Which of 15 crystals that contain iron has a net spin moment per atom of 0.42 μB, within 0.06 μB? The net spin moment per atom is calculated with PBE in VASP, one candidate at a time.

The following table gives each candidate with its density of states near the Fermi level, taken from earlier calculations.

| candidate | structure | DOS within 0.2 eV of the Fermi level (states/eV per atom) |
|---|---|---|
| SrZrFe2O6 | P4/mmm | 0.54 |
| Fe7Pt | Cmmm | 0.91 |
| CaFeO2 | P4/mmm | 0.46 |
| TiFe3B4 | Pm | 0.60 |
| Fe2Co2N | P4/mmm | 0.92 |
| TaFeN2 | P-6m2 | 0.33 |
| LiFeAsO4 | I-4 | 0.69 |
| CrFeBP | Pmn2_1 | 0.61 |
| FeAg2O2 | R-3m | 0.66 |
| Fe2Co4SiPb | R-3m | 0.63 |
| NbFeSn2O6 | P4/mmm | 0.31 |
| Fe2CoPt | P2/m | 1.00 |
| MnFeNi4Pt2 | P-4m2 | 0.68 |
| FePt2 | I4/mmm | 0.71 |
| FeCu3 | Cu3Au type | 1.48 |

For crystals that contain iron, earlier results indicate that the net spin moment per atom is mostly larger where the density of states near the Fermi level is higher. The choice of candidates follows this. For the first candidate, Fe2CoPt, the net spin moment per atom comes out as 1.86 μB. Being above the target, this calls for a lower density of states near the Fermi level. TaFeN2, at 0.33 states/eV per atom, gives 0.75 μB. This is too high, so a crystal with a lower density of states near the Fermi level is next: NbFeSn2O6, with a density of states near the Fermi level of 0.31 states/eV per atom. It gives 0.37 μB. This crystal meets the target of 0.42 μB within the tolerance, and the search stops.